For Zn2As2O7 (C2/m), the strain along [010] under uniaxial stress is sought at which the effective hole mass equals 1.58 mₑ to within 0.01 mₑ. The calculations employ r2SCAN and were run in VASP 6.6.1. The available settings are limited to -1, 0, +1 and +2 %, and calculations at intermediate values are not possible.

The initial run was made at +1 % and produced 1.61 mₑ. To determine the direction of change, given that the value is too high, a second run was made at +2 %. It produced 1.65 mₑ. A straight line through the last two runs reaches the target at about +0.2 %. The nearest available setting is 0 %, which gave 1.58 mₑ. The result is within the tolerance, so no further runs are required.

All of the runs discussed in this section are collected below in chronological order.

```
strain (%)  hole mass (mₑ)
1                     1.61
2                     1.65
0                     1.58
```